The question is at which biaxial strain in the (0001) plane the mean nearest-neighbour distance of LaAl2BiO6 (R32) reaches 2.033 Å. A tolerance of 0.002 Å is allowed. Calculations with PBE in VASP answer it. Only the following settings can be computed: -1.5, -0.75, 0, +0.75 and +1.5 %.

We start at +1.5 %. The result is 2.045 Å. The value so far is too high. We know that stretching a crystal usually moves its atoms apart. The next setting is therefore 0 %. It gives 2.028 Å. A straight line through the last two runs reaches the target at about +0.44 %. The nearest available setting is +0.75 %. It gives 2.036 Å. The settings 0 % and +0.75 % are neighbours. The target 2.033 Å lies between their results. Neither result is within the tolerance. The closest is +0.75 %, with 2.036 Å. A straight line between the two results reaches the target at about +0.47 %.

Below is the complete list of runs, in the order in which they were done.

| strain (%) | mean nearest-neighbour distance (Å) |
|---|---|
| 1.5 | 2.045 |
| 0 | 2.028 |
| 0.75 | 2.036 |